The question for this entry: which of 14 bismuth-doped crystals has a change in volume per atom of 2.98 %, within 0.20 %? We calculate the change in volume per atom with PBEsol in the unnamed plane-wave code, one candidate at a time. Before starting, it helps to have the distance to the site's neighbours of each candidate at hand. These values come from earlier calculations:

| candidate | crystal structure | defect | mean distance to neighbours (Å) |
|---|---|---|---|
| CrNiSe2 | P-3m1 | Bi-doped, cell of 36 atoms | 2.685 |
| Pb5TeSeS3 | R3m | Bi-doped, cell of 40 atoms | 2.866 |
| GdSb | rock salt | Bi-doped, cell of 32 atoms | 3.118 |
| Mg2ZnCdO4 | Pmm2 | Bi-doped, cell of 32 atoms | 2.388 |
| Si4SnC5 | R3m | Bi-doped, cell of 40 atoms | 2.174 |
| SnPbSe2 | P1 | Bi-doped, cell of 24 atoms | 2.987 |
| FeAl2O4 | spinel | Bi-doped, cell of 28 atoms | 2.149 |
| Sn4Pb2Se3S3 | Pm | Bi-doped, cell of 24 atoms | 3.059 |
| SnPb5Te4S2 | Pm | Bi-doped, cell of 24 atoms | 3.056 |
| Zn2Ge2As3P | C2 | Bi-doped, cell of 32 atoms | 2.726 |
| Ti2Sn | P6_3/mmc | Bi-doped, cell of 36 atoms | 2.938 |
| Si2Ge3Sn | P3m1 | Bi-doped, cell of 24 atoms | 2.707 |
| WSi2 | P6_222 | Bi-doped, cell of 27 atoms | 2.760 |
| FeAg2SnS4 | Fmm2 | Bi-doped, cell of 32 atoms | 2.675 |

Earlier results for bismuth-doped crystals show that those with a larger distance to the site's neighbours mostly have a smaller change in volume per atom. We use this to guide the choice among the candidates. The first candidate is Bi-doped GdSb. Its change in volume per atom comes out as 0.38 %. The result is below the target. We move to a smaller distance to the site's neighbours and pick Bi-doped CrNiSe2 (2.685 Å), which gives 1.61 %. A linear estimate from the last two results points to a distance to the site's neighbours of about 2.203 Å. The closest remaining candidate is Bi-doped Si4SnC5, at 2.174 Å. It gives 2.88 %. That is close enough to 2.98 %, and this crystal is the one we were after.